The aim is to find the biaxial strain in the (0001) plane at which ZrNbN2 (P-6m2) attains a density of 7.729 g/cm³ (tolerance 0.010 g/cm³). Calculations with r2SCAN in VASP 6.6.1 are used to answer this. Results can be obtained at -1, -0.5, 0, +0.5 and +1 %. Intermediate or additional settings are not available.

At -0.5 %, the initial calculation yields 7.764 g/cm³. At this stage the result is too high. It is known that stretching a crystal usually lowers its density. The search therefore moves to +0.5 %, where the value is 7.648 g/cm³. A straight line through the last two runs reaches the target at about -0.20 %. The nearest available setting, 0 %, gives 7.705 g/cm³. Between -0.5 % and 0 %, two neighbouring settings, the result passes through the target of 7.729 g/cm³. Neither setting, however, gives a value within the tolerance, so the search finds no match. The nearest value is 7.705 g/cm³, obtained with 0 %. Interpolating linearly gives an estimate of about -0.20 % for the target.

The runs described above are collected in the table that follows, ordered as they were performed.

| strain (%) | density (g/cm³) |
|---|---|
| -0.5 | 7.764 |
| 0.5 | 7.648 |
| 0 | 7.705 |